Runs with PBEsol in CP2K were carried out on Ta3CN2 (Amm2) to find the share of Ta replaced by Bi that gives a distance to the site's neighbours of 2.386 Å, within 0.010 Å. The choice of setting is confined to 0, 5.56, 8.33 and 16.67 %, as runs cannot be performed anywhere else.

A first run was made at 16.67 %, giving 2.488 Å. As the value from the first run, made at the edge of the available settings, was too high, only settings on one side are left to be considered. The run with 8.33 % gives 2.411 Å.

A linear estimate from the last two runs places the target near 5.6 %. The closest available setting is 5.56 %, where 2.363 Å was obtained. With 5.56 %, the closest result of 2.363 Å is obtained, but it is not within the tolerance. The target of 2.386 Å is enclosed by the results for the neighbouring settings 5.56 % and 8.33 %. If a straight line is drawn between these two results, the target is reached at about 6.9 %.